Finding the biaxial strain in the (100) plane at which NiPtSi2 (Pmc2_1) reaches a given mean nearest-neighbour distance

Consider NiPtSi2 (Pmc2_1). Calculations with SevenNet-l3i5 in SevenNet are used to find the biaxial strain in the (100) plane at which its mean nearest-neighbour distance equals 2.3323 Å, to within 0.0020 Å. Only the settings -3, -1.5, 0, +1.5 and +3 % are open to calculation, so the search proceeds over this list alone.

Starting at +1.5 %, we find 2.3533 Å. At this stage the value is too high. It is known that stretching a crystal usually moves its atoms apart, and so the setting 0 % should bring the value closer to the target. The run gives 2.3419 Å. The straight line through the two latest runs meets the target at about −1.3 %. Taking the nearest available setting, −1.5 %, we find 2.3314 Å. The result is within the tolerance of the target, so we stop here, having made three runs.